Finding the right shear strain ε_xy for a chosen shortest interatomic distance in BAs (zinc blende)

We want the shear strain ε_xy at which BAs (zinc blende) has a shortest interatomic distance of 2.054 Å, to within 0.001 Å, and we find it with r2SCAN calculations in the unnamed plane-wave code. The choice is limited to the settings that can actually be calculated, namely 0, +0.29, +0.57, +0.86, +1.14, +1.43, +1.71 and +2 %.

A first calculation at +1.43 % yields 2.058 Å. That lies above the target. To see which way to go, a second run is made at +1.14 %, and it gives 2.061 Å.

The linear estimate from the last two runs is about +1.82 %. The nearest setting to that is +1.71 %, and the run there gives 2.056 Å. The last two runs, joined by a straight line, reach the target at roughly +1.94 %. So the next run is at +2 %, the nearest setting available, giving 2.053 Å. That is within the tolerance, so the search ends here after four runs.